Sought: a crystal among 12 crystals that contain copper with a Debye temperature of 211 K, to within 8 K. Calculations use EAM in LAMMPS, one candidate after another.

Earlier calculations supply the mean nearest-neighbour distance for all candidates, which are listed here.

```
candidate	mean nearest-neighbour distance (Å)
Co2CuPt (Pmmm)	2.5290
Cu2AgAu (P4/mmm)	2.6997
Al2Ni2Cu3Ag3 (Pm)	2.6251
Co2Cu2Ag (R3m)	2.5522
AlCu3Pt (R3m)	2.5981
CuAu3 (Cu3Au type)	2.7868
Co2CuAg (Cm)	2.5629
Co7Cu (Cmm2)	2.5010
Co3Ni3Cu2 (Pmm2)	2.4896
FeCu3 (Cu3Au type)	2.5646
AlNiCu2 (P3m1)	2.5462
Fe2CoCu (P2/m)	2.5258
```

For crystals that contain copper, earlier results show that the Debye temperature is mostly lower when the mean nearest-neighbour distance is larger, so the next candidate is chosen with that in mind. The first candidate is CuAu3, and its Debye temperature comes out as 199 K. That lies below the target. Choosing a smaller mean nearest-neighbour distance leads to Cu2AgAu, at 2.6997 Å, which gives 209 K. This crystal meets the target within the tolerance, which ends the search.